Search among 8 crystals that contain hafnium for a formation energy of -0.7949 eV/atom (tolerance 0.0600 eV/atom). Each candidate run separately, MACE-MPA-0 in MACE 0.3.16. Known values of mean nearest-neighbour distance from previous calculations, per candidate:

```
candidate,mean nearest-neighbour distance (Å)
Sr2HfTiO6 (P4/m),2.13
HfAl8Co4 (I4/mmm),2.52
Hf2TaNbC4 (P4/mmm),2.27
HfTiSi2 (Pmn2_1),2.51
HfNbCN (P3m1),2.25
HfSn2Pb3O9 (Cmmm),2.20
HfIn2GeO7 (Cm),1.91
HfNbPb2O6 (I4mm),2.12
```

The choice of candidates relies on earlier results for crystals that contain hafnium, in which a larger mean nearest-neighbour distance has mostly come with a higher formation energy.

1. Start with HfIn2GeO7: -2.2397 eV/atom.
2. This is too low, so the next candidate has a larger mean nearest-neighbour distance: HfSn2Pb3O9, with 2.20 Å. It gives -1.9085 eV/atom.
3. To bring the result up, HfAl8Co4 is calculated next, with a larger mean nearest-neighbour distance of 2.52 Å. It gives -0.4894 eV/atom.
4. From the last two results, linearly, target at mean nearest-neighbour distance ≈ 2.45 Å. HfTiSi2 comes closest with 2.51 Å and gives -0.7894 eV/atom.

Accepted as the crystal looked for. Total: four runs.